Finding the biaxial strain in the (10-10) plane that gives AlGa2N3 (P3m1) the density we want

The question was at which biaxial strain in the (10-10) plane the density of AlGa2N3 (P3m1) reaches 5.04 g/cm³, within 0.01 g/cm³. I answered it with PET-OMAD-S calculations in UPET 0.3.1. The setup allows runs at -1.2, 0, +1.2 and +2.4 %, but not at any other setting.

Starting at 0 %, the calculation gave 5.21 g/cm³. With the current value too high, and given that stretching a crystal usually lowers its density, the sensible next step was +2.4 %. It produced 5.04 g/cm³. That was close enough, so the search ended after two runs.